## A hunt through crystals that contain aluminium for a target c-axis Drude plasma energy

The search is for one of 11 crystals that contain aluminium with a c-axis Drude plasma energy of 9.533 eV, give or take 0.100 eV. Each candidate is calculated in turn with PBE in VASP 6.6.1. From previous calculations, the candidates have these values of Fermi velocity:

| candidate | structure | mean Fermi velocity (×10⁵ m/s) |
|---|---|---|
| AlMoN2 | P3m1 | 2.27 |
| ZrAl2 | P6/mmm | 6.20 |
| Al3Ag | R-3m | 10.05 |
| MnAl | P4/mmm | 4.63 |
| Al3Co | P4/mmm | 5.76 |
| AlNiAgPt | P4mm | 5.23 |
| TiAlCoCu | P4mm | 2.81 |
| TiAl2Ag | R3m | 2.90 |
| NbAlNiCu | P4mm | 4.36 |
| AlNiCuW | P4mm | 4.35 |
| Al2AsP | R-3m | 7.11 |

Previous results give us a rule of thumb for crystals that contain aluminium. When their Fermi velocity is higher, their c-axis Drude plasma energy is mostly higher too, and this guides the choice.

1. The search begins with MnAl, giving 6.511 eV.
2. Since the value falls short, we look for a higher Fermi velocity and choose Al2AsP, with 7.11 ×10⁵ m/s. Its result is 5.148 eV.
3. The result for Al2AsP moved away from the target, against the rule of thumb, so the Fermi velocity is not all that counts. The search goes on. Since the value falls short, we look for a higher Fermi velocity and choose Al3Ag, with 10.05 ×10⁵ m/s. Its result is 9.500 eV.

So this is the crystal we set out to find, and it took three runs to get there.